**Which strain along [001] under uniaxial stress gives BiO2 (P4_2/mnm) the mean nearest-neighbour distance we want**

Goal: find the strain along [001] under uniaxial stress at which the mean nearest-neighbour distance of BiO2 (P4_2/mnm) is 2.219 Å, give or take 0.001 Å. The calculations are done with PBEsol in VASP. Runs can only be done at the following settings: 0, +1.2, +2.4 and +3.6 %.

The first result, at 0 %, is 2.222 Å.

The first run already used the setting at one end of the range, and the result came out too high. That leaves only the settings on one side, so the next run uses +1.2 %, which gives 2.219 Å.

That lands within the tolerance, so we are done after two runs.